Finding the biaxial strain in the (0001) plane that gives AlN (wurtzite) a chosen band gap

The task here is to find the biaxial strain in the (0001) plane that brings the band gap of AlN (wurtzite) to 4.761 eV, with a tolerance of 0.040 eV. The answer comes from calculations with HSE06@PBE using GPAW. The crystal structures were relaxed beforehand with PBEsol, a different method from the one used for these values. Calculations are available only at the following settings: 0, +1.2, +2.4 and +3.6 %.

The first run, at 0 %, gives 5.538 eV. Since the first run already sat at one end of the range of settings and its value was too high, the remaining candidates all lie on one side of it. Of these, +1.2 % comes next, and it gives 5.274 eV. A straight line through the last two runs reaches the target at about +3.5 %. The nearest available setting is +3.6 %, which gives 4.767 eV. The search therefore ends after three runs, since the result is within the tolerance.